Selecting among crystals that contain oxygen by volume per atom

Calculations with MACE 0.3.16 at the MACE-MPA-0 level are applied to 10 crystals that contain oxygen, one at a time, to find a crystal whose volume per atom is 14.007 Å³ within 0.400 Å³.

The table below gives the mean atomic mass of each candidate, which is known beforehand.

| candidate | mean atomic mass (u) |
|---|---|
| LaNbAlPbO6 (P4_2/mmc) | 56.20 |
| Ca2AlRuO6 (Fm-3m) | 30.42 |
| Cd4Sb2O (I4/mmm) | 101.31 |
| La4CoPdO8 (C2/m) | 60.64 |
| InTlB2O6 (R-3) | 43.68 |
| ZrWO5 (P1) | 50.72 |
| Rb8SiGeO8 (P1) | 50.69 |
| Li2ZnSiGeO6 (P2) | 25.09 |
| LiTiO3 (P4mm) | 20.56 |
| NiPbBi2O6 (R3) | 77.98 |

The choice of candidates was guided by earlier results for crystals that contain oxygen, in which a higher mean atomic mass is mostly accompanied by a larger volume per atom.

LaNbAlPbO6 is taken as the first candidate and yields 12.533 Å³.

Too low a result leads next to NiPbBi2O6, whose mean atomic mass of 77.98 u is higher, and the calculation gives 14.226 Å³.

As this result meets the target within the tolerance, this crystal is the one being looked for, and the search was complete after two runs.